The objective was a band gap of 0.975 eV, within 0.090 eV, from one of 12 crystals of space group Imm2. Candidates were calculated one after another in VASP with SCAN. Structural relaxation had been done separately, with PBEsol. The mean atomic mass was known for each candidate in advance:

| candidate | mean atomic mass (u) |
|---|---|
| SiGe2SnO8 | 35.0 |
| In2BAsN2 | 57.2 |
| AlGaTlSb3 | 111.1 |
| Zn3Hg2SeS4 | 80.5 |
| HfTa3WC5 | 96.5 |
| Ge3Sn3N8 | 49.0 |
| SiGeSn2O8 | 38.8 |
| YScAlN3 | 33.8 |
| BaSrPb2O6 | 73.5 |
| Ga3P2N | 47.5 |
| ZnCd2Hg2Te5 | 132.9 |
| AlCuAg | 66.1 |

For crystals of space group Imm2, earlier results indicated that the band gap was mostly smaller where the mean atomic mass was higher. The search made use of this.

A first calculation for In2BAsN2 returned 0.000 eV. Since the value fell short of the target, YScAlN3 was chosen for its lower mean atomic mass of 33.8 u. The result was 0.973 eV. The result met the target of 0.975 eV within the tolerance, so this was the crystal being sought.